## The share of P replaced by As that gives Al2Ga2P3N (Cm) a chosen density

Here, MACE-MPA-0 calculations in MACE locate the share of P replaced by As that gives Al2Ga2P3N (Cm) a density of 3.863 g/cm³ to within 0.050 g/cm³. Only the settings 0, 33.3, 66.7, 83.3 and 100 % are available for this search.

The initial setting is 0 %, and the result is 3.484 g/cm³.

The first result, from a setting at the end of the range, lies below the target. The remaining settings all lie on one side, and the search picks 66.7 % from them. This run returns 4.206 g/cm³.

A linear estimate from the last two runs puts the target near 35 %. The run at 33.3 %, the closest setting available, gives 3.888 g/cm³.

With this result inside the tolerance, the search concludes after three runs.